**Biaxial strain in the (0001) plane as a control on the band gap of MgGeO3 (R32)**

This exercise finds the biaxial strain in the (0001) plane giving MgGeO3 (R32) a band gap of 2.967 eV, within 0.030 eV. All runs are PBEsol calculations in GPAW 26.7.0. The calculations can be set up for the following settings and no others: -2.4, -1.2, 0, +1.2 and +2.4 %.

The search begins at +2.4 %, with a result of 2.608 eV. The first result, taken at an end of the range, was too low. This leaves only one direction open. Running with 0 % gives 2.979 eV. This meets the target of 2.967 eV within the tolerance, and the search stops.